This search looks for the pressure that brings the lattice parameter c of MoS2 (R3m) to 17.51 Å within 0.02 Å. All runs use PBE+D3(BJ) in VASP. We can run the calculations at 0, 0.5, 1 and 2 GPa, and at no other settings.

A first run at 0.5 GPa comes out at 17.83 Å.

So far the result is too high. It is known that pressure usually shortens the lattice parameters. Following this, the search moves to 2 GPa and obtains 17.51 Å.

That is close enough to 17.51 Å, and the search stops after two runs.